Tuning the strain along [001] under uniaxial stress to reach a chosen basal-plane lattice thermal conductivity at 300 K in LiBeP (P4/nmm)

The goal is a basal-plane lattice thermal conductivity at 300 K of 13.00 W/(m K) for LiBeP (P4/nmm), within 0.07 W/(m K). We look for the strain along [001] under uniaxial stress that gives it. The runs use PET-OMAD-S in UPET. The catch is that runs exist for -0.75, 0, +0.75 and +1.5 % and for nothing in between.

The first run is at 0 %. It gives 12.57 W/(m K). This falls short. One run cannot show the direction, so we check −0.75 %. It gives 12.96 W/(m K). This is close enough to 13.00 W/(m K). We are done, after two runs.